**Searching crystals that contain lead for a wanted maximum zone-centre phonon frequency without LO shift**

The task is to find a crystal with a maximum zone-centre phonon frequency without LO shift of 558.92 cm⁻¹ among 13 crystals that contain lead. A result within 20.00 cm⁻¹ counts. We run PBEsol in Quantum ESPRESSO, one candidate at a time. Each candidate's volume per atom is known from earlier calculations. The table lists them.

| candidate | volume per atom (Å³) |
|---|---|
| PbTiO3 (Amm2) | 12.293 |
| CdPbSe2 (P4/mmm) | 25.387 |
| TaNi2Pb (Heusler) | 14.861 |
| MoPbO3 (cubic perovskite) | 12.525 |
| AlPbP (P3m1) | 25.276 |
| GePbC2 (P-4m2) | 14.791 |
| Li2PbO3 (C2/c) | 10.667 |
| YCu2Pb (Heusler) | 18.333 |
| ZrAl2PbO6 (P4/mmm) | 10.153 |
| ZrPb2O4 (I4/mmm) | 15.486 |
| GePb2 (fluorite) | 29.613 |
| SnPbO3 (P4mm) | 13.729 |
| Na2InPb (F-43m) | 26.773 |

We can use a trend seen in crystals that contain lead. Those with a larger volume per atom mostly have a lower maximum zone-centre phonon frequency without LO shift. The first candidate is GePbC2. Its maximum zone-centre phonon frequency without LO shift comes out at 632.82 cm⁻¹. Too high, so the next pick has a larger volume per atom. That is YCu2Pb, at 18.333 Å³, and it comes out at 170.20 cm⁻¹. From a straight line through the last two results, we expect the target near a volume per atom of 15.357 Å³. Among those left, ZrPb2O4 is nearest, with 15.486 Å³. There we get 545.05 cm⁻¹. So this is the crystal that matches the target of 558.92 cm⁻¹. The search ends.